## Searching among sheets that contain tin for a chosen electron affinity

The task is to find which of 8 sheets that contain tin has an electron affinity of 3.291 eV, give or take 0.090 eV. Each candidate is calculated in turn with PW91, using GPAW 26.7.0. Before these calculations, each structure was relaxed with another method, PBEsol.

Earlier calculations already provide the band gap of each candidate, as listed below.

| candidate | band gap (eV) |
|---|---|
| GeSnSeO3 | 2.02 |
| GeSnSe4 | 0.25 |
| SnSO4 | 4.41 |
| GeSnO4 | 2.94 |
| GeSnBi4Te8 | 0.64 |
| GeSnBi4S8 | 0.61 |
| GeSnBi4Se8 | 0.46 |
| SnO | 3.07 |

For sheets that contain tin, earlier results suggest a useful rule: where the band gap is larger, the electron affinity is mostly smaller. This helps decide which candidate to try.

1. Starting with GeSnSeO3, we find an electron affinity of 4.710 eV.
2. Too high, so we move to a larger band gap. The choice is SnSO4, whose band gap is 4.41 eV, and its result is 3.339 eV.

This is close enough to the target of 3.291 eV, so this crystal is the one the search was looking for, found after two runs.